Which of 11 crystals that contain silicon has a band gap of 5.234 eV, to within 0.200 eV? Each candidate is calculated in turn with PBE+D3 in Quantum ESPRESSO.

Previously calculated values of the mean nearest-neighbour distance are as follows for each candidate.

| candidate | mean nearest-neighbour distance (Å) |
|---|---|
| SiO2 (rutile) | 1.7691 |
| SiC (rock salt) | 2.0178 |
| Si5C3 (P-43m) | 1.9903 |
| SiC (wurtzite) | 1.8864 |
| GeSiC2 (P-4m2) | 1.9202 |
| Ca2SiCO6 (R32) | 1.6155 |
| SiO2 (P3_221) | 1.6227 |
| Mg2SiO4 (spinel) | 1.7904 |
| LuSi2 (P6/mmm) | 2.5588 |
| SiPbC2 (P-4m2) | 2.0152 |
| SiC (zinc blende) | 1.8899 |

For crystals that contain silicon, previous results suggest that the band gap is mostly smaller when the mean nearest-neighbour distance is larger, and the candidates are chosen with this in mind. Starting with SiO2 (P3_221), the result is 5.846 eV. The result exceeds the target, so a crystal with a larger mean nearest-neighbour distance is needed. SiO2 (rutile), with 1.7691 Å, gives 5.301 eV. This crystal is therefore the one that was looked for, and no further candidates need checking.